Candidates from 10 crystals that contain nitrogen are calculated one by one with LDA in VASP until one has a mean nearest-neighbour distance of 2.1451 Å within 0.0100 Å. Known values of mean atomic mass for the candidates are given below.

<table>
<tr><th>candidate</th><th>mean atomic mass (u)</th></tr>
<tr><td>YSc2Ga2N5 (I4mm)</td><td>38.83</td></tr>
<tr><td>TaWN (R-3m)</td><td>126.27</td></tr>
<tr><td>Al2GaAsN2 (I-4m2)</td><td>37.77</td></tr>
<tr><td>WMo3N4 (P-3m1)</td><td>65.96</td></tr>
<tr><td>CaSiN2 (I-42d)</td><td>24.04</td></tr>
<tr><td>Sc2BN3 (P-3m1)</td><td>23.79</td></tr>
<tr><td>ZrNbN2 (P-6m2)</td><td>53.04</td></tr>
<tr><td>AlAsN2 (P3m1)</td><td>32.48</td></tr>
<tr><td>Mn6ZnInN2 (P4/mmm)</td><td>53.78</td></tr>
<tr><td>MgSiN2 (P-6m2)</td><td>20.10</td></tr>
</table>

For crystals that contain nitrogen, earlier results indicate that the mean nearest-neighbour distance is mostly larger where the mean atomic mass is higher. This guides the choice.

We start with CaSiN2, whose mean nearest-neighbour distance comes out as 1.9077 Å.

Too low. The next candidate has a higher mean atomic mass: Mn6ZnInN2, at 53.78 u, gives 2.0164 Å.

A higher mean atomic mass should raise the result, so WMo3N4 (65.96 u) is calculated next, giving 2.1417 Å.

This is the crystal sought, and the search ends.